# Strain along [001] under uniaxial stress required for a given uniaxial stress of Zn3Ni3Au2 (P-4m2)

The aim is to find the strain along [001] under uniaxial stress at which the uniaxial stress of Zn3Ni3Au2 (P-4m2) reaches −1.4 GPa, within 0.1 GPa. This is determined with r2SCAN calculations in VASP 6.6.1. Runs are available at -1.5, -0.75, +0.75 and +1.5 % and at no intermediate or further settings.

Starting at −0.75 %, the calculated value is −0.7 GPa. The result so far is too high. Since more stretching needs more tensile stress, the next run used −1.5 %, which gave −1.4 GPa. This is within the tolerance, so the search ends after two runs.